The target is a band gap of 1.315 eV, within 0.100 eV. The candidates are 12 crystals of space group Cmc2_1. Each run uses PBE in Quantum ESPRESSO on one candidate.

The following table gives the volume per atom of each candidate. The values come from earlier calculations.

```
candidate	volume per atom (Å³)
CaFeSO	16.85
Si2As2O	21.00
WP2	14.90
Si2P2O	18.97
Al3PN2	13.27
Ti3N2O3	11.70
Rb2PbO3	21.32
NbAlO4	12.31
Si2N2O	12.19
ZrGeTe4	31.98
LaTaO4	14.05
ScTaO4	13.06
```

Within crystals of space group Cmc2_1, the band gap is mostly smaller where the volume per atom is larger. This rule from earlier results directs the search. A first calculation for Si2P2O yields a band gap of 1.493 eV. The value is above the target. The next candidate should have a larger volume per atom. Si2As2O has 21.00 Å³, and it gives 1.232 eV. The target of 1.315 eV is reached within the tolerance. This crystal is the answer, found after two runs.